Candidates from a set of 11 crystals of space group Ama2 are calculated one at a time with r2SCAN in VASP, until one shows a volume per atom of 24.9 Å³ within 0.3 Å³. Each candidate's mean atomic mass, known in advance, appears in the table below.

| candidate | mean atomic mass (u) |
|---|---|
| ZnCu2PbS4 | 66.0 |
| Ag2GePbSe4 | 101.4 |
| Zn2GaAgS4 | 54.6 |
| ZnBePb2As4 | 98.6 |
| Ag2HgSnS4 | 82.9 |
| BaMgSe2O7 | 39.2 |
| Ga2HgS4 | 66.9 |
| MgAg2SnS4 | 60.9 |
| CuAgHgGeTe4 | 119.4 |
| TaW | 182.4 |
| SiGe | 50.4 |

We rely on earlier results for crystals of space group Ama2, in which a higher mean atomic mass mostly accompanies a larger volume per atom, to select among the candidates.

1. For CuAgHgGeTe4, the first candidate, we obtain a volume per atom of 30.6 Å³.
2. Being above the target, this points to a crystal with a lower mean atomic mass, and Ga2HgS4, at 66.9 u, yields 23.0 Å³.
3. A linear estimate from the last two points suggests a mean atomic mass near 80.0 u. The closest remaining candidate is Ag2HgSnS4, at 82.9 u, giving 24.8 Å³.

This crystal meets the requirement, and no further candidates need checking.